**Searching among crystals of four elements for a wanted elastic constant C44**

Which of 11 crystals of four elements has an elastic constant C44 of 56 GPa, within 3 GPa? To find out, I calculated the elastic constant C44 for one candidate at a time. I used PET-OMAD-S in UPET 0.3.1.

Earlier calculations give the mean nearest-neighbour distance for every candidate. We collect them in the following table.

| candidate | structure | mean nearest-neighbour distance (Å) |
|---|---|---|
| Hf5TaCN5 | P3m1 | 2.2333 |
| Mg2SiGeSe6 | R3 | 2.4660 |
| CaAl2SiPb | P3m1 | 2.6766 |
| Zn6Cd2SeS7 | P3m1 | 2.3526 |
| Zn4HgTe2Se3 | R3m | 2.5102 |
| LiZn2InSe4 | I-42m | 2.4743 |
| ScZnInC2 | P-4m2 | 2.2439 |
| SrHfB4C4 | P4/m | 1.7442 |
| NaLiSc2Te4 | P4/mmm | 2.8916 |
| LuBi2IO4 | P4/mmm | 2.4101 |
| Mg2Zn2TeS3 | P3m1 | 2.4204 |

Earlier results for crystals of four elements show a trend. Those with a larger mean nearest-neighbour distance mostly have a lower elastic constant C44. We use this to guide the choice.

The first candidate is CaAl2SiPb. Its elastic constant C44 comes out as 14 GPa. This result is too low. So the next candidate should have a smaller mean nearest-neighbour distance. I chose Mg2Zn2TeS3, with a mean nearest-neighbour distance of 2.4204 Å. It gives 18 GPa. The result falls short of the target. The next crystal needs a smaller mean nearest-neighbour distance. Hf5TaCN5 fits this with 2.2333 Å. Its result is 198 GPa. The last two results define a straight line. On this line, the target lies at a mean nearest-neighbour distance of about 2.3809 Å. The next candidate is Zn6Cd2SeS7, with 2.3526 Å. It gives 22 GPa. The value lies below the target. A crystal with a smaller mean nearest-neighbour distance is therefore next. This is ScZnInC2, at 2.2439 Å. The result is 25 GPa. After five runs, no matching crystal was found. The search rule and the earlier results set the expected mean nearest-neighbour distance between 2.2333 Å and 2.2439 Å. However, no untried candidate has a mean nearest-neighbour distance in this interval. The nearest result belongs to ScZnInC2, with a value of 25 GPa.